**Finding the biaxial strain in the (0001) plane that gives Ti3SiC2 (P6_3/mmc) a chosen volume per atom**

We look for the biaxial strain in the (0001) plane that brings the volume per atom of Ti3SiC2 (P6_3/mmc) to 12.44 Å³ within 0.02 Å³, calculating with MACE-MPA-0 in MACE. The possible settings for a run are limited to 0, +0.8, +1.6 and +2.4 %, so the answer has to be found among these values.

Run 1 is made at 0 %. It gives 12.03 Å³. Because stretching a crystal usually gives it more volume, a result that is too low tells us which side to search next. The protocol takes +0.8 % and obtains 12.17 Å³. A straight line through the last two runs reaches the target at about +2.34 %. The nearest available setting is +2.4 %, which gives 12.43 Å³. With 12.43 Å³, the run at +2.4 % meets the target. The answer is therefore +2.4 %, found after three runs.